# Which of the films with (010) faces that contain copper meets the density of states near the Fermi level target

The question is which of 9 films with (010) faces that contain copper reaches a density of states near the Fermi level of 1.00 states/eV per atom, within 0.02 states/eV per atom. Candidates are calculated one after another using PBE in Quantum ESPRESSO. Known mean nearest-neighbour distance of the candidates, taken from earlier calculations:

```
candidate       crystal structure    film  mean nearest-neighbour distance (Å)
CuAsS(010)                   Pnma   7.7 Å                                 2.26
CoCuSiGe(010)              Pmn2_1  16.9 Å                                 2.34
CuAgS2(010)                P2_1/c   4.8 Å                                 2.25
Ti2Al3Cu(010)                  Cm   7.7 Å                                 2.63
TiCu2Mo(010)               Pmn2_1   9.6 Å                                 2.54
CoNiCu(010)                  Imm2   7.2 Å                                 2.44
NiCu5(010)                   C2/m   7.2 Å                                 2.50
Al3CoCuRu(010)               Amm2   4.1 Å                                 2.51
MgCu2O3(010)                 Pmmn   9.5 Å                                 1.96
```

The choice follows earlier results for films with (010) faces that contain copper: those with a larger mean nearest-neighbour distance mostly have a higher density of states near the Fermi level as well. First candidate: MgCu2O3(010), with a density of states near the Fermi level of 0.45 states/eV per atom. That is below the target, so the next candidate should have a larger mean nearest-neighbour distance: CoCuSiGe(010), whose mean nearest-neighbour distance is 2.34 Å. It gives 0.48 states/eV per atom. To raise the result, the next crystal has a larger mean nearest-neighbour distance: Ti2Al3Cu(010), at 2.63 Å. Its calculation gives 0.99 states/eV per atom. Found after three runs: this crystal is within the tolerance of the target value.